For LaScAl2O6 (P4/mmm), we search for the pressure that gives a minimum direct gap of 2.460 eV within 0.007 eV, using PBE in GPAW. Runs exist only at the following settings: 0, 5, 10 and 20 GPa.

A first run at 20 GPa returns 2.603 eV.

A value that is too high at the outermost setting leaves only one direction open. The search therefore tries 5 GPa next and obtains 2.505 eV.

Drawing a straight line through the last two results, we expect the target at about −1.9 GPa. The run at 0 GPa, the nearest option, yields 2.463 eV.

With this result inside the tolerance, the search is complete.